To find out at which thickness of a film with (110) faces the minimum direct gap of MgO (rock salt) equals 2.09 eV within 0.01 eV, a series of PBE runs was made in Quantum ESPRESSO. Keep in mind that results exist only at 6, 9, 12 and 15 Å.

We start at 6 Å, which gives 1.96 eV. At the end of the range, the first run gave a value that is too low. That leaves settings on one side only. Next is 12 Å, which gives 2.09 eV. This is close enough to the target of 2.09 eV, and the search ends after two runs.